The goal is to find which of 9 crystals that contain titanium has a density of 6.036 g/cm³, within 0.200 g/cm³. The density is calculated with PBEsol in VASP 6.6.1, one candidate at a time. The table below shows the known mean atomic mass of each candidate.

```
candidate   structure  mean atomic mass (u)
TiNbAsC           R3m                  56.9
ZrTi2GeO8       I-4m2                  32.3
TiTaIr2        P4/mmm                 153.3
Ti3W             P2/m                  81.9
Ti2TaVO8           Cm                  38.0
Ca2TiSnO6        P4mm                  34.3
TiMn2O4        spinel                  31.7
ZrHfTiSiO8         P2                  39.5
Zr2HfTi5N4       Amm2                  54.7
```

We use a trend to guide the search. For crystals that contain titanium, earlier results link a higher mean atomic mass to a higher density in most cases. I started with Ti2TaVO8. The calculation gives 5.154 g/cm³. The last result is below the target. So I looked for a higher mean atomic mass. ZrHfTiSiO8 has a mean atomic mass of 39.5 u and gives 5.516 g/cm³. This is too low. The next choice is Zr2HfTi5N4, which has a higher mean atomic mass of 54.7 u. Its result is 6.809 g/cm³. After three runs, no matching crystal was found. The search rule and the earlier results set the expected mean atomic mass between 39.5 u and 54.7 u. However, no untried candidate has a mean atomic mass in this interval. The nearest result belongs to ZrHfTiSiO8, with a value of 5.516 g/cm³.